# Searching crystals of four elements for a wanted band gap

Using VASP with LAK, candidates from 15 crystals of four elements are calculated one by one until the band gap matches 2.047 eV within 0.100 eV. The crystal structures were relaxed beforehand with PBEsol, a different method from the one used for these values.

Below, the known mean atomic mass of each candidate is listed:

| candidate | mean atomic mass (u) |
|---|---|
| Zn6Cd2SeS7 (Cm) | 57.53 |
| AlGa2In2N5 (R-3m) | 46.61 |
| AlGa3Sb3As (R3m) | 84.54 |
| Ti3TaSi3Ge (Pmm2) | 60.18 |
| Ge2SnTe2Se (Cm) | 99.69 |
| Al2GaInO6 (R3) | 33.45 |
| NaTi2BiO6 (C2/m) | 42.37 |
| Pt2TeSeS2 (Pm) | 110.14 |
| ZrNbPb2O6 (P4/mmm) | 69.45 |
| Ge4TeSeS2 (Pm) | 70.15 |
| FeCo2NiB2 (Cm) | 42.34 |
| YAl4InN6 (P3m1) | 32.97 |
| Li2NbBiO6 (R3) | 41.18 |
| WSiGe2O8 (P3) | 40.43 |
| TaSi5Ge4C2 (Pm) | 52.99 |

In earlier results for crystals of four elements, crystals with a higher mean atomic mass mostly show a smaller band gap. That is the rule used here to select candidates.

Starting with Pt2TeSeS2, the result is 0.000 eV. That is too low, so the next candidate should have a lower mean atomic mass: AlGa3Sb3As, with 84.54 u. It gives 0.000 eV. With the value below the target, TaSi5Ge4C2 is chosen for its lower mean atomic mass of 52.99 u. It yields 0.000 eV. Since the result is too low, we pick a crystal with a lower mean atomic mass, namely YAl4InN6 (32.97 u), and get 2.286 eV. Taking a straight line through the last two points, the target falls at a mean atomic mass of about 35.06 u. Nearest among the rest is Al2GaInO6 at 33.45 u, giving 4.110 eV. Contrary to the rule of thumb, the result for Al2GaInO6 lies further from the target, which shows that mean atomic mass is not all that matters. We carry on. Since the result is too high, we pick a crystal with a higher mean atomic mass, namely AlGa2In2N5 (46.61 u), and get 1.957 eV. That is within the tolerance, so this crystal is the answer, found after six runs.